Which of 8 crystals of space group Pmn2_1 that contain oxygen has a minimum optical phonon frequency of 16.38 cm⁻¹, within 3.00 cm⁻¹? We calculate the minimum optical phonon frequency one candidate at a time with SevenNet-l3i5 in SevenNet. Earlier calculations give the bulk modulus of each candidate, listed below.

| candidate | bulk modulus (GPa) |
|---|---|
| ZrGeO4 | 199.1 |
| ScTaO4 | 108.3 |
| LuTaO4 | 106.2 |
| Cu2HgSiO4 | 97.1 |
| TiSiO4 | 222.7 |
| TiNbO4 | 205.0 |
| ZrNbO4 | 199.1 |
| PbSO4 | 28.5 |

We let earlier results for crystals of space group Pmn2_1 that contain oxygen guide the choice. In those, the ones with a higher bulk modulus mostly have a higher minimum optical phonon frequency. For ScTaO4, the first candidate, we obtain 22.34 cm⁻¹. Since the result is above the target, we pick a crystal with a lower bulk modulus, namely Cu2HgSiO4 (97.1 GPa). It gives 17.07 cm⁻¹. With this result within the tolerance, we have found our crystal after two runs in total.